At which share of Ga replaced by Al does the band gap of Ga5InN6 (Cm) reach 2.827 eV, within 0.070 eV? We answer this with r2SCAN+D3(BJ) calculations in GPAW. We did not relax the structures again. They had been relaxed with PBE before. We can only run the calculation at 0, 40, 60, 80 and 100 %. No other settings are available.

The first run, at 40 %, gives 2.232 eV. This lies below the target. A second run at 60 % shows the direction. It gives 2.489 eV.

A linear estimate puts the target at about 86 %. We choose the nearest setting, 80 %. The run gives 2.796 eV. That is within the tolerance, so the search stops here.